**Dependence of the longitudinal speed of sound of Mg2FeH6 (Fm-3m) on pressure**

The pressure at which the longitudinal speed of sound of Mg2FeH6 (Fm-3m) reaches 9.090 km/s, within 0.070 km/s, is sought by calculations with PBEsol in VASP 6.6.1. Calculations can be carried out at 0, 5, 10 and 20 GPa and at no other settings.

A value of 7.710 km/s results from the initial run at 0 GPa. The first run was made at one end of the available settings, and its value was too low. Only settings on one side remain, so 5 GPa was run next. It gave 8.141 km/s. A straight line through the last two runs reaches the target at about 16.0 GPa. The nearest available setting, 20 GPa, gives 9.076 km/s. This meets the target: at 20 GPa, a value of 9.076 km/s is obtained.